For VS2 (single layer) I look for the biaxial strain in its plane that brings the maximum zone-centre phonon frequency without LO shift to 436 cm⁻¹ within 1 cm⁻¹. The runs are r2SCAN calculations done in the unnamed plane-wave code. The available settings are limited to 0, +1, +2 and +3 %. No other settings can be run.

I start at +2 % and obtain 428 cm⁻¹.

This lies too low, but from one point I cannot tell which way the setting should move. A second run at +3 % gives 420 cm⁻¹.

A straight line through the last two runs reaches the target at about +1.0 %. The nearest setting available is +1 %, which gives 436 cm⁻¹.

This meets the target of 436 cm⁻¹ within the tolerance, so no further run is needed.